**Search over biaxial strain in the (110) plane for a target mean nearest-neighbour distance of ZnGa4CdO8 (F-43m)**

Target: a mean nearest-neighbour distance of 1.991 Å (tolerance 0.002 Å) for ZnGa4CdO8 (F-43m), to be reached by adjusting the biaxial strain in the (110) plane. Method PBEsol, code VASP 6.6.1. The available settings are -3.6, -2.4, -1.2 and 0 %, and runs at any other setting are not possible.

Run 1, at −2.4 %: 1.977 Å. Because stretching a crystal usually moves its atoms apart, a value that is too low calls for a move toward −1.2 %. That run gives 1.991 Å. This matches the target within tolerance. Two runs in total.